Here we're looking for the strain along [001] under uniaxial stress that gives BaSrTi2O6 (P4/mmm) a volume per atom of 12.48 Å³, within 0.01 Å³. The calculations are done with rigid-ion Morse in LAMMPS 22 Jul 2025. Keep in mind that the choices are -0.8, 0, +0.8 and +1.6 %. We can't do a run at any other setting.

We start at -0.8 % and get 12.42 Å³. So far the result is too low. The physics helps here: stretching a crystal usually gives it more volume. Following that, we pick +0.8 %, which comes out at 12.48 Å³. That's within the tolerance of the target, so we can stop here.